The aim was to find, among 10 crystals that contain potassium, a crystal whose maximum zone-centre phonon frequency without LO shift is 228.52 cm⁻¹ to within 20.00 cm⁻¹. Each candidate was calculated separately using PBEsol in VASP. From earlier calculations, the bulk modulus is already available for all candidates:

```json
[
  {"candidate": "KBr", "structure": "CsCl type", "bulk modulus (GPa)": 18.49},
  {"candidate": "KAlO2", "structure": "Fd-3m", "bulk modulus (GPa)": 95.50},
  {"candidate": "KMgCl3", "structure": "cubic perovskite", "bulk modulus (GPa)": 35.11},
  {"candidate": "CsKMgTe2", "structure": "P-4m2", "bulk modulus (GPa)": 20.37},
  {"candidate": "KZnP", "structure": "P6_3/mmc", "bulk modulus (GPa)": 41.44},
  {"candidate": "KCl", "structure": "rock salt", "bulk modulus (GPa)": 18.62},
  {"candidate": "KLaO2", "structure": "R-3m", "bulk modulus (GPa)": 71.51},
  {"candidate": "CsKHCl", "structure": "P4mm", "bulk modulus (GPa)": 13.09},
  {"candidate": "KCdF3", "structure": "cubic perovskite", "bulk modulus (GPa)": 63.15},
  {"candidate": "KLaS2", "structure": "R-3m", "bulk modulus (GPa)": 40.48}
]
```

The choice of the next candidate is guided by earlier results for crystals that contain potassium, in which a higher bulk modulus mostly coincided with a higher maximum zone-centre phonon frequency without LO shift. For the first candidate, KCdF3, the maximum zone-centre phonon frequency without LO shift comes out as 437.48 cm⁻¹. Since the result is above the target, I chose a crystal with a lower bulk modulus, namely KLaS2 (40.48 GPa), which gave 238.11 cm⁻¹. This crystal is accordingly the one that was being looked for, and no further candidates need to be examined.